**Selecting from films that contain tellurium by their electron affinities**

The task is to find, among 12 films that contain tellurium, one whose electron affinity is 3.37 eV within 0.04 eV. Candidates are calculated one by one with HSE06@PBE, using GPAW. The crystal structures had been relaxed beforehand with PBEsol.

For every candidate the band gap is already known from earlier calculations. The table below collects these values.

| candidate | crystal structure | film | band gap (eV) |
|---|---|---|---|
| Pb2TeSe(11-20) | R-3m | 8.9 Å | 1.367 |
| Mg3Te2Se(110) | – | 12 Å, Se at the surface | 1.317 |
| CaPbTeSe(11-20) | – | 9 Å, Se at the surface | 2.064 |
| Te8Se(100) | C2 | 11.1 Å | 0.990 |
| LiSbTe2(11-20) | P-3m1 | 4.3 Å | 1.436 |
| Pb3TeSe2(010) | P2_1/m | 8.8 Å | 1.381 |
| ZnBe2CdTe3Se(010) | Cm | 10.3 Å | 2.720 |
| Pb5Te2Se3(100) | C2/m | 12.7 Å | 1.358 |
| Te3Se2O10(001) | – | 9 Å, Se at the surface | 3.808 |
| Zn3Te2S(11-20) | P3m1 | 4.1 Å | 3.473 |
| Mg3TeSeS(11-20) | P3m1 | 8.5 Å | 3.123 |
| TeO2(001) | P4_32_12 | 7.4 Å | 4.495 |

Previous results for films that contain tellurium indicate that a larger band gap mostly comes with a smaller electron affinity. Candidates are chosen with this in mind.

For Pb5Te2Se3(100), the first candidate, the calculation gives 3.70 eV.

Since the value exceeds the target, the search moves to CaPbTeSe(11-20), whose band gap of 2.064 eV is larger. Its result is 2.80 eV.

According to a straight line through the two most recent results, the target corresponds to a band gap of about 1.617 eV. Of the crystals not yet calculated, LiSbTe2(11-20), with 1.436 eV, lies nearest, and it gives 3.37 eV.

That matches the target of 3.37 eV within the tolerance, so this is the crystal that was looked for.